At which share of Bi replaced by As does the entropy at 298 K of BaMg2Bi2 (P-3m1) come to 43.9 J/(K·mol of atoms), within 0.5 J/(K·mol of atoms)? We answer this with calculations using PET-OMAD-S in UPET 0.3.1. The settings available for the runs were 0, 25, 50, 75 and 100 %, and no others.

At 100 %, the first calculation gives 35.1 J/(K·mol of atoms). Our first run used the outermost setting there is, and the value it gave is too low. That leaves just one side to explore, so we move on to 75 %, which yields 37.5 J/(K·mol of atoms). The straight line through the last two points meets the target at roughly 8 %. At 0 %, the closest available setting, the result is 44.2 J/(K·mol of atoms). Since the result now agrees with the target within the tolerance, no further runs are needed.